Here the question is at what pressure the maximum zone-centre phonon frequency without LO shift of MgSnN2 (P3m1) comes to 629.1 cm⁻¹ within 3.0 cm⁻¹, and it is answered by MACE-MPA-0 calculations run in MACE. Only the settings 0, 4, 8, 12 and 16 GPa were accessible in the calculations.

The search begins at 8 GPa, where the result is 661.1 cm⁻¹. One value that is too high does not indicate how the setting should change, so 4 GPa is tried next and gives 646.7 cm⁻¹.

The linear estimate based on the last two runs is about -0.9 GPa. Running at the nearest available setting, 0 GPa, yields 631.1 cm⁻¹. The result meets the target of 629.1 cm⁻¹ within the tolerance, which ends the search.